There are 12 crystals that contain indium. We need one with a band gap of 0.686 eV within 0.100 eV. Each candidate is run separately with LDA in VASP. The table lists the mean nearest-neighbour distance for each candidate, from earlier calculations.

| candidate | mean nearest-neighbour distance (Å) |
|---|---|
| InSbSe3 (R3m) | 2.7433 |
| GaInAsN (R3m) | 2.2171 |
| GaInBiAs (P3m1) | 2.5545 |
| Sc3AlInN5 (Imm2) | 2.1542 |
| AlInCu2O4 (P-3m1) | 1.8731 |
| LaIn3 (Cu3Au type) | 3.2923 |
| InCoNi (P3m1) | 2.4893 |
| Sc2AlInN4 (Pmmm) | 2.1373 |
| Sc3InO6 (Cm) | 2.0261 |
| In3AsP2 (P6_3mc) | 2.5425 |
| YSc2InN4 (Pmmm) | 2.2743 |
| In2SiGeO7 (Cm) | 1.7528 |

For crystals that contain indium, earlier results show a trend: those with a larger mean nearest-neighbour distance mostly have a smaller band gap. The search uses this.

We start with GaInBiAs. Result: 0.000 eV. Too low, so we look for a smaller mean nearest-neighbour distance. YSc2InN4 has 2.2743 Å. It gives 0.504 eV. By a straight line through the last two results, the target lies near 2.1731 Å in mean nearest-neighbour distance. Sc3AlInN5 is closest at 2.1542 Å. It gives 0.710 eV. This crystal fits the target 0.686 eV. The search ends here, after three runs.